## Tuning the minimum direct gap of GaInO3 (P6_3/mmc) through the strain along [0001] under uniaxial stress

The question addressed by these LDA calculations in GPAW is at which strain along [0001] under uniaxial stress the minimum direct gap of GaInO3 (P6_3/mmc) equals 1.65 eV, within a tolerance of 0.01 eV. The crystal structures used here had been relaxed beforehand with PBEsol. Only the settings -1.6, -0.8, 0, +0.8 and +1.6 % were available for the runs.

A first calculation at −1.6 % returns 1.77 eV. The opening run sat at one end of the available settings, and the value it produced was too high. The remaining candidates all lie on one side, so 0 % comes next. Its result is 1.71 eV. According to a straight line through the previous two runs, the target lies at about +1.60 %. At +1.6 %, the setting closest to this, the calculation gives 1.65 eV. This meets the target of 1.65 eV within the tolerance, so the search stops after three runs.